For HfTi4N5 (R-3m), the biaxial strain in the (0001) plane giving a mean nearest-neighbour distance of 2.123 Å within 0.002 Å is located by calculations with PBEsol in VASP. Runs can be performed at -2, -1, 0, +1 and +2 %, and at no other setting.

At 0 %, the first run yields 2.127 Å. It is known that stretching a crystal usually moves its atoms apart. As the value was too high, the search moved to −2 %, and the result was 2.109 Å. Between −2 % and 0 %, where the target lies, the next run is made at −1 %. It gives 2.118 Å. The target of 2.123 Å falls between the results for −1 % and 0 %, which are neighbouring settings. Both results miss it by more than the tolerance. The nearest is 0 %, which gives 2.127 Å. On a straight line between the two, the target corresponds to roughly −0.4 %.